This workflow looks for the biaxial strain in the (001) plane that brings the mean nearest-neighbour distance of TiTaW2Mo4 (P4/mmm) to 2.7426 Å, with a tolerance of 0.0010 Å. The calculations use PBEsol in GPAW 26.7.0. Calculations are possible at 0, +0.75, +1.5 and +2.25 %. Settings in between these values are not covered.

The starting point is 0 %, and the result there is 2.7241 Å. The next setting follows from the fact that stretching a crystal usually moves its atoms apart. Since the value so far is too low, the run is made at +1.5 %, and the result is 2.7427 Å. With this result inside the tolerance, the workflow stops, having used two runs in total.